We want the maximum atomic spin moment of MnFe4B2P (I4/mcm) to be 2.138 μB, within 0.010 μB. The question is which biaxial strain in the (100) plane gives this. Calculations with PBEsol in CP2K answer it. A calculation is possible at -4.5, -3, -1.5 and 0 %, but at no other setting.

At 0 %, the first calculation gives 2.203 μB. Since the first run sits at the end of the range and gives a value that is too high, only one direction is open. We try -1.5 %. This gives 2.144 μB. The target of 2.138 μB is reached within the tolerance. The search ends after two runs.